The task is to find the pressure at which CdSe (wurtzite) has a lattice parameter c of 6.94 Å, within 0.01 Å, using PBEsol+D3 calculations in SIESTA. The search is confined to 0, 2, 4, 6 and 8 GPa, as these are the only settings at which runs can be made.

Starting at 4 GPa, the calculation gives 6.81 Å. It is well established that pressure usually shortens the lattice parameters. Given that the current value is too low, 2 GPa is the natural next choice, and it yields 6.87 Å.

By a linear estimate from the last two runs, the target lies near -0.3 GPa. The run at 0 GPa, the nearest setting available, gives 6.93 Å. That meets the target within the tolerance, so no further runs are needed.